## Tuning the ionisation energy of BN (wurtzite) by thickness of a film with (10-10) faces

Using GPAW 26.7.0 with MS2, runs at several values of the thickness of a film with (10-10) faces are made until the ionisation energy of BN (wurtzite) is within 0.02 eV of 6.55 eV. All calculations start from structures that had already been relaxed with PBEsol. Runs are available only at the following settings: 6.6, 8.8, 11 and 13.2 Å.

The first run, at 13.2 Å, gives 6.60 eV.

Since the first value, taken at one end of the available settings, was too high, the remaining candidates all lie on a single side. Next comes 11 Å, and it gives 6.55 eV. This result is close enough to the target of 6.55 eV, and the search stops after two runs.